Screening of crystals that contain titanium for a given Young's modulus

Among 12 crystals that contain titanium, we searched for one with a Young's modulus of 97.26 GPa to within 9.00 GPa. Each candidate was calculated in turn with SevenNet-l3i5 as implemented in SevenNet.

The volume per atom of each candidate is known from earlier calculations and is listed below.

| candidate | structure | volume per atom (Å³) |
|---|---|---|
| Zr6HfTiN8 | P2/m | 11.902 |
| Ti2CoCu2Pt2Ru | Pmmm | 13.810 |
| HfTiGe2 | P2_1/m | 17.399 |
| BaTiO3 | cubic perovskite | 13.137 |
| Zr2TiSiO8 | Cmmm | 11.281 |
| NaTi2BiO6 | P4/mmm | 11.863 |
| Ti3NbAl2C2 | P-3m1 | 14.188 |
| TiVC2 | Fd-3m | 9.560 |
| Ti2SnPb3O9 | P4mm | 14.526 |
| TiAlN2 | P-4m2 | 11.509 |
| TiCoSi3Ge | C2 | 13.577 |
| TiVSi2Ge2 | P2 | 14.401 |

The search is guided by a trend seen in earlier results for crystals that contain titanium. In these, a larger volume per atom is mostly accompanied by a lower Young's modulus.

For the first candidate, Ti2SnPb3O9, the Young's modulus came out as 53.85 GPa.

To raise the result, the next candidate needed a smaller volume per atom. TiCoSi3Ge, with 13.577 Å³, gave 94.66 GPa.

The search ended with TiCoSi3Ge, which gave 94.66 GPa and met the target of 97.26 GPa.